**Tuning the lattice parameter a of In3Ni2 (P-3m1) by pressure**

At what pressure does In3Ni2 (P-3m1) have a lattice parameter a of 4.32 Å, within 0.01 Å? PBEsol runs in VASP are used to find out. At 0, 3, 6 and 9 GPa a run is possible, and at no other setting.

At 0 GPa, the first result is 4.36 Å. Because pressure usually shortens the lattice parameters, a value that is too high calls for a move toward 6 GPa. There the result is 4.28 Å.

Drawing a straight line through the last two results puts the target at about 3.0 GPa. The run at 3 GPa, the nearest setting, gives 4.32 Å. Close enough to 4.32 Å. The search stops after three runs.